**Searching films that contain selenium for a chosen electron affinity**

The task is to find, among 11 films that contain selenium, a crystal whose electron affinity is 4.17 eV, to within 0.05 eV. Each candidate is calculated in turn with r2SCAN in VASP. Each candidate's band gap has been calculated before, and the values are summarised below.

| candidate | crystal structure | film | band gap (eV) |
|---|---|---|---|
| Zn2TeSe(11-20) | R3m | 4.1 Å | 2.9 |
| MgZn3CdSe5(100) | Imm2 | 6.1 Å | 2.1 |
| GeSnSeS(11-20) | R3m | 4.0 Å | 1.4 |
| Ag4TeSe(010) | Pc | 8.7 Å | 0.8 |
| LaSeF(11-20) | P6_3/mmc | 4.2 Å | 2.3 |
| MgZn4SeS4(11-20) | R3m | 3.9 Å | 3.2 |
| Cd2Hg3Te3Se2(010) | Cm | 9.2 Å | 1.2 |
| Ca2TeSe(11-20) | R3m | 7.1 Å | 2.7 |
| Cd2SeS(100) | Pmn2_1 | 4.3 Å | 2.4 |
| CsYHgSe3(110) | Cmcm | 12.2 Å | 2.3 |
| ZnCd2SeS2(100) | I-4m2 | 4.1 Å | 2.4 |

The choice is guided by earlier results for films that contain selenium. In these, a larger band gap mostly comes with a smaller electron affinity. The first candidate is MgZn4SeS4(11-20), with an electron affinity of 3.01 eV. That is too low, so the next candidate should have a smaller band gap: GeSnSeS(11-20), at 1.4 eV. It gives 3.67 eV. Below the target: a smaller band gap is needed, and Ag4TeSe(010), at 0.8 eV, gives 4.19 eV. This matches the target within the tolerance, so this crystal is the one we were looking for.